At what pressure does the volume per atom of Ta (bcc) come to 17.49 Å³, within 0.02 Å³? Calculations with SCAN in GPAW 26.7.0 provide the answer. Only a fixed set of settings could be run, namely 0, 1.5, 3 and 4.5 GPa.

The starting point was 0 GPa, where the value came out as 17.61 Å³.
It is known that pressure lowers the volume per atom. Because the current value was too high, this pointed to 3 GPa as the next setting, and the run there gave 17.36 Å³.
From a straight line through the previous two runs, I estimated about 1.4 GPa. The nearest setting available was 1.5 GPa, where the value came out as 17.48 Å³.
This falls within the tolerance, and the search was complete.